## Search for a target minimum direct gap in a set of crystals that contain gallium

The aim is to find, among 10 crystals that contain gallium, a crystal whose minimum direct gap is 0.698 eV to within 0.090 eV. Candidates are calculated one after another using optB86b-vdW in VASP. All calculations start from geometries previously relaxed with r2SCAN. For all candidates, the mean atomic mass is available in advance, as follows.

```
candidate,structure,mean atomic mass (u)
GaHO2,Pmn2_1,26
NaMgGaO3,C2/c,28
Ga3As2P,Cmc2_1,65
Ga3B2P5,R3m,39
Mg2GaAgSe4,Pmn2_1,68
ScGa3O6,Cm,35
Al5GaSb6,P3m1,78
ZnAlGaSe4,I-4,68
ZnAlGaO4,I-4,32
CaGaGeH,P3m1,46
```

For crystals that contain gallium, previous results indicate that the minimum direct gap is mostly smaller where the mean atomic mass is higher. The choice of candidates is guided accordingly.

1. For the first candidate, ZnAlGaO4, the minimum direct gap comes out as 2.944 eV.
2. The result is too high, so a crystal with a higher mean atomic mass is taken next: Al5GaSb6, with a mean atomic mass of 78 u. It gives 0.638 eV.

This is the crystal that was sought, and the search ends here.